Target: a mean nearest-neighbour distance of 2.567 Å for AlCuAg (Imm2), within 0.002 Å. The setting varied is pressure, and each run uses PBEsol in SIESTA. No settings other than 0, 1.5, 3 and 6 GPa are available for calculation.

At 1.5 GPa, the first result is 2.590 Å. So far the value is too high. It is known that pressure usually brings the atoms closer together. Accordingly, 6 GPa is tried next and gives 2.566 Å. That meets the target of 2.567 Å within the tolerance, and the search stops after two runs.